The question was which of these 15 crystals of space group Pm reaches a minimum direct gap of 0.95 eV, give or take 0.07 eV. I worked through them one by one with rVV10 in the unnamed plane-wave code. Earlier calculations give the volume per atom for each candidate, as follows:

| candidate | volume per atom (Å³) |
|---|---|
| WMoSeS3 | 19.227 |
| WMo3O12 | 12.893 |
| WMo3S12 | 24.893 |
| In2Bi2Te3S3 | 29.906 |
| Al2Bi2Te3S3 | 27.696 |
| Pb4TeSeSO | 29.994 |
| CdSn5S6 | 25.110 |
| MgGeSn2O4 | 17.535 |
| SnPb5O6 | 20.433 |
| WMoO6 | 12.865 |
| Cu2C2SN2O | 16.085 |
| WMo3Se12 | 27.832 |
| Th2SeS5 | 26.851 |
| Ge6Sn2Te3Se5 | 27.844 |
| Ge4Sn4TeSe7 | 27.665 |

The choice was guided by earlier results on crystals of space group Pm: those with a larger volume per atom mostly have a smaller minimum direct gap.

I started with Al2Bi2Te3S3, whose minimum direct gap came out at 0.61 eV. That was too low. I tried WMo3S12 next, with a volume per atom of 24.893 Å³, which is smaller, and found 0.98 eV. So this is the crystal I was looking for, and I stopped after two runs.